This section searches for the biaxial strain in the (0001) plane that brings the mean nearest-neighbour distance of SnSe2 (CdI2 type) to 2.737 Å, within 0.002 Å. All runs use PBE+D3(BJ) in GPAW. For this question, the available settings are -1, 0, +1 and +2 %, and we cannot compute any values in between.

We begin with a run at -1 %, which gives 2.716 Å. So far the result is too low. We know that stretching a crystal usually moves its atoms apart. This points to +1 %, which yields 2.737 Å. This meets the target of 2.737 Å within the tolerance, and the search finishes after two runs.